Which of 14 crystals of three elements has an effective hole mass of 2.7 mₑ, within 0.1 mₑ? We calculate the effective hole mass for one candidate at a time, with AM05 in Quantum ESPRESSO. We take the structures as relaxed with PBEsol. The table below shows the minimum direct gap for each candidate, taken from earlier calculations.

| candidate | minimum direct gap (eV) |
|---|---|
| Zn4TeS3 (P3m1) | 0.305 |
| Cd5Te4Se (R3m) | 0.409 |
| GaInO3 (R3c) | 1.738 |
| Al2GaSb3 (Imm2) | 0.872 |
| NaBCl4 (Cmcm) | 5.990 |
| BeCd4Te5 (R3m) | 0.958 |
| NaScO2 (R-3m) | 4.733 |
| AlGa4P5 (R3m) | 1.749 |
| In4AsP3 (Cm) | 0.307 |
| Zn5Te4Se (R3m) | 0.732 |
| CaCO3 (R-3c) | 5.125 |
| TiHgO3 (R-3c) | 1.388 |
| Si3GeO8 (C2) | 4.844 |
| Na2CuBr3 (P-3m1) | 1.448 |

The choice follows a trend from earlier results for crystals of three elements: a larger minimum direct gap mostly comes with a larger effective hole mass. Zn4TeS3 goes first. It gives 0.3 mₑ. The value falls short. We choose NaScO2, whose minimum direct gap of 4.733 eV is larger. The calculation yields 1.0 mₑ. Below the target. Next comes CaCO3, with a larger minimum direct gap of 5.125 eV. It gives 2.5 mₑ. This is too low. So we pick a crystal with a larger minimum direct gap: NaBCl4, with 5.990 eV. It gives 2.7 mₑ. This crystal fits the target of 2.7 mₑ. We end the search here.